**A target mean nearest-neighbour distance among crystals of space group F-43m**

The task is to pick, from 9 crystals of space group F-43m, one with a mean nearest-neighbour distance of 2.582 Å, allowing 0.040 Å either way. The mean nearest-neighbour distance of each candidate is calculated with PET-MAD-S 1.6 in UPET, one at a time.

Here are the candidates with their mean atomic mass, which is known in advance.

| candidate | mean atomic mass (u) |
|---|---|
| CsLiCrO4 | 36.5 |
| CsKPdF6 | 43.6 |
| Ag2HgBi | 156.3 |
| CsLiMoSe4 | 78.8 |
| LuYZnOs | 129.9 |
| InCu2Au | 109.7 |
| CsRbSCl6 | 51.5 |
| CsNaGeF6 | 38.1 |
| LiCd2Ge | 76.1 |

Among crystals of space group F-43m, earlier results show that the mean nearest-neighbour distance is mostly larger when the mean atomic mass is higher. This guided which candidate we tried.

1. The calculation for CsKPdF6, the first candidate, gives 2.177 Å.
2. That lies below the target, so we move to CsLiMoSe4, which has a higher mean atomic mass of 78.8 u. The calculation gives 2.639 Å.
3. From a linear estimate based on the last two results, a mean atomic mass of about 74.5 u should reach the target. The best match left is LiCd2Ge, at 76.1 u, which gives 2.937 Å.
4. The result for LiCd2Ge moved away from the target, against the rule of thumb. So the mean atomic mass is not all that counts, and we continue the search. Since we are above the target, we look for a lower mean atomic mass. For CsRbSCl6 it is 51.5 u, and the result is 2.609 Å.

This crystal is therefore the one we set out to find, with 2.582 Å as the target, and no further candidates needed checking.